Target volume per atom of MnS (R-3m): determination of the strain along [0001] under uniaxial stress

The strain along [0001] under uniaxial stress is sought at which MnS (R-3m) has a volume per atom of 16.828 Å³ within 0.008 Å³. Each run is a PBE calculation in GPAW 26.7.0. Runs can be performed at -0.8, 0, +0.8 and +1.6 % and at no other setting.

Starting at 0 % gives 16.887 Å³. The current value is too high. It is known that stretching a crystal usually gives it more volume, so the search moves to -0.8 % and obtains 16.832 Å³. The result is within the tolerance, so the search stops here, after two runs.